Searching crystals that contain hafnium for a target band gap

We look among 11 crystals that contain hafnium for one with a band gap of 2.742 eV, to within 0.100 eV. Each candidate is calculated separately with PBE in SIESTA 5.4.2. The structures used here were first relaxed with PBEsol. The tabulated values were then calculated on those fixed structures.

The candidates and their known mean atomic mass are listed below.

```
candidate,structure,mean atomic mass (u)
Sr2HfTiO6,I4/m,50
BaSrHfTiO6,F-43m,55
HfTaC,P3m1,124
Sr3HfTiO7,I4mm,50
HfNbSi2,Pmmm,82
ZrHfNb2Si4,Pmmm,71
HfZnO3,R3c,58
HfSnPb2O6,I4mm,81
Hf5MoC4,P-3m1,104
Ca2HfSnO6,P4/mmm,47
ZrHfN2,P4mm,74
```

Earlier results for crystals that contain hafnium show that those with a higher mean atomic mass mostly have a smaller band gap. We use this to guide the choice of the next candidate.

We start with HfSnPb2O6. It gives 2.415 eV. To bring the value up toward the target, we try a lower mean atomic mass. ZrHfN2, at 74 u, gives 0.000 eV. With ZrHfN2, the value moved further from the target, which the rule of thumb did not predict. Mean atomic mass alone is not enough, so we keep searching. To bring the value up toward the target, we try a lower mean atomic mass. Ca2HfSnO6, at 47 u, gives 2.795 eV. That meets the requirement, and this crystal is the one the search was after. The search took three runs.